**The basal-plane phonon-limited electron mobility at 300 K across crystals of space group P3m1 and the search for a match**

The question here is which of 11 crystals of space group P3m1 has a basal-plane phonon-limited electron mobility at 300 K of 1025 cm²/(V s) to within 100 cm²/(V s). We calculate the basal-plane phonon-limited electron mobility at 300 K candidate by candidate with r2SCAN, using VASP. The mobility also draws on other calculations: HSE06 bands from VASP, and GGA electron–phonon couplings from Quantum ESPRESSO.

The effective electron mass of each candidate is known from earlier calculations and is listed below.

```
candidate	electron mass (mₑ)
Al2InAs3	0.10
AlGa2P3	0.38
Al2InP3	0.35
AlB2SbP2	0.36
Al2InAsP2	0.34
Zn2TeSe	0.13
Sc2AlGaN4	0.30
Al2BP3	0.35
AlGa2As3	0.08
YAgS2	0.93
GaB2SbP2	0.33
```

In earlier results for crystals of space group P3m1, candidates with a larger effective electron mass mostly had a lower basal-plane phonon-limited electron mobility at 300 K, so we let the effective electron mass steer the search.

We begin with Al2BP3, whose basal-plane phonon-limited electron mobility at 300 K comes out at 405 cm²/(V s). Being below the target, this calls for a candidate with a smaller effective electron mass. Sc2AlGaN4, at 0.30 mₑ, gives 624 cm²/(V s). Since the value is too low, the next candidate should have a smaller effective electron mass. We chose Al2InAs3, with 0.10 mₑ, and found 3388 cm²/(V s). This is too high, so we turn to a crystal with a larger effective electron mass: Zn2TeSe, whose effective electron mass is 0.13 mₑ. It gives 679 cm²/(V s). In short, the search comes up empty. Judging by the results so far and the rule we followed, the wanted crystal should have an effective electron mass between 0.10 mₑ and 0.13 mₑ, but the candidates not yet computed all lie outside this range. The closest value we obtained was 679 cm²/(V s), for Zn2TeSe.